The task is to find the biaxial strain in the (001) plane at which Mn2SiGe (P2_1) has a quasiparticle mass enhancement of 1.918. A result within 0.010 counts. We use PBEsol+DMFT in w2dynamics. All structures had already been relaxed with PBEsol. The calculations here used those structures. The calculations assume a paramagnet at 600 K. Runs are possible at -1.6, -0.8, 0, +0.8 and +1.6 %, and at no other setting.

Run one, at 0 %, gives 2.032.

The value is above the target. With a single point we cannot yet see the direction. We try -1.6 %. The result is 1.916.

This is close enough. At -1.6 % we get 1.916, which meets the target. We needed two runs.